The band gap of ZrZnN2 (P3m1) as a function of the share of Zr replaced by Ti

At what share of Zr replaced by Ti does the band gap of ZrZnN2 (P3m1) come to 3.18 eV, within a tolerance of 0.05 eV? This is settled by calculations at the HSE06 level in the unnamed plane-wave code. The geometries used here are those obtained from an earlier relaxation with r2SCAN. Calculations are, however, available only at 0, 33.3, 66.7 and 100 %, so the answer must be drawn from these settings alone.

We begin at 100 %, which gives 2.15 eV. 66.7 % is taken next, because the first run, made at the outermost setting, returned a value that was too low and so left only one direction open. The value at 66.7 % is 2.52 eV. A linear estimate from the last two points places the target near 7 %, so the next run is at 0 %, the closest setting available. It gives 3.21 eV. As this is within the tolerance of the target, the search is complete, having required three runs in all.